We look for a crystal with a mean nearest-neighbour distance of 2.4690 Å within 0.0200 Å among 12 crystals of space group Cm that contain oxygen. Each candidate gets its own HSE06 calculation in the unnamed plane-wave code.

The table below lists the known mean atomic mass of each candidate.

```
candidate,mean atomic mass (u)
Mg2Zr3TiO10,33.1
ZnCd3Hg2O6,75.0
Zr3SnO8,43.4
Mg2ZrTi3O10,27.7
Ba2Sr2CaO5,57.0
LaY3O6,50.2
Gd3GaO6,63.7
Ca3NbVO8,30.2
Cu2GeO3,41.3
Ba3SrCaO5,62.0
Zn3CdHg2O6,67.1
La3YO6,60.2
```

Earlier results for crystals of space group Cm that contain oxygen show that those with a higher mean atomic mass mostly have a larger mean nearest-neighbour distance. We use this to guide the choice.

First we compute Ba3SrCaO5 and find a mean nearest-neighbour distance of 2.5265 Å. Since the value is too high, we choose Ba2Sr2CaO5, with a lower mean atomic mass of 57.0 u, and obtain 2.4998 Å. A straight line through the last two results places the target at a mean atomic mass of about 51.2 u. Among the remaining candidates, LaY3O6 comes nearest, with 50.2 u, and gives 2.2593 Å. The results so far and the search rule put the mean atomic mass of the wanted crystal between 50.2 u and 57.0 u. No untried candidate falls in that range, so the search ends without a match. The closest result belongs to Ba2Sr2CaO5, with 2.4998 Å.